The task is to tune the share of Na replaced by Li for Na (hcp) until its lattice parameter a is 3.775 Å, give or take 0.030 Å. Each run is an r2SCAN calculation in GPAW 26.7.0. Only 0, 33.3, 83.3 and 100 % can be used as settings.

Starting at 33.3 % gives 3.596 Å.

This is too low. One run does not show which way to go. So a second run is made at 100 %. It gives 3.103 Å.

Draw a straight line through the last two points. It hits the target near 9 %. The next run is at 0 % and gives 3.765 Å.

This meets the target of 3.775 Å. The search took three runs.